# Picking one of the point defects in crystals that contain phosphorus by its change in volume per atom

The target was a change in volume per atom of 2.5 %, within 0.1 %, and the candidates were 9 point defects in crystals that contain phosphorus. I calculated them one at a time with LDA in CP2K.

For each candidate, the distance to the site's neighbours from earlier calculations is shown in the table.

| candidate | crystal structure | defect | mean distance to neighbours (Å) |
|---|---|---|---|
| GaIn2P3 | P3m1 | Cd-doped, cell of 24 atoms | 2.4836 |
| In3SbAsP | Pm | Te-doped, cell of 24 atoms | 2.8648 |
| Ga2AsP | Cm | 5.56% Sn | 2.5251 |
| Al2Ga3InP6 | Pmm2 | 16.7% S | 2.3629 |
| ZnSiP2 | I-42d | Sb-doped, cell of 32 atoms | 2.5295 |
| Ga2SbP | R3m | 25% Cd | 2.6909 |
| In3AgP2Te2 | P-4m2 | 12.5% Ge | 2.5631 |
| Ga3SbP2 | P3m1 | 16.7% Zn | 2.3585 |
| ZnSnP2 | I-42d | Pb-doped, cell of 40 atoms | 2.5499 |

Among point defects in crystals that contain phosphorus, earlier results showed distance to the site's neighbours and change in volume per atom mostly rising together: a larger distance to the site's neighbours usually meant a larger change in volume per atom. This guided the choice.

The first candidate was Pb-doped ZnSnP2, and its change in volume per atom came out as 0.4 %. Too low, so I moved to a larger distance to the site's neighbours and tried Ga2SbP with 25% Cd, whose distance to the site's neighbours is 2.6909 Å. The result was 2.5 %. That matched the target of 2.5 % within the tolerance, which made this crystal the answer.